Matching a required bulk modulus within crystals that contain scandium

Out of 10 crystals that contain scandium, I want one whose bulk modulus comes to 75.71 GPa within 4.00 GPa. The calculations use PBEsol in VASP, and I do them for one candidate at a time. From earlier calculations I already have the volume per atom of every candidate. They are listed here.

```
candidate          volume per atom (Å³)
Sc2Al2GaN5 (R-3m)                  9.69
ScAlGaBiO6 (R3)                   10.85
YScAl2N4 (P2/m)                   10.54
ScTaO4 (P2_1)                     10.81
YScGaInN4 (P2/m)                  12.06
ScGaCu2O4 (P-6m2)                 11.79
LuSc3N4 (P-43m)                   14.76
ScPbS2 (P4/mmm)                   21.62
Sc2GaN3 (I4/mmm)                  10.71
Sc2Al5Rh (I4/mmm)                 16.30
```

Earlier results for crystals that contain scandium show that those with a larger volume per atom mostly have a lower bulk modulus. This relation guides the choice among the candidates.

Starting with YScAl2N4, I obtain a bulk modulus of 214.01 GPa. Since the result is above the target, I picked a crystal with a larger volume per atom: ScPbS2, at 21.62 Å³. It gives 74.92 GPa. This is the crystal I was looking for, so the search ends here.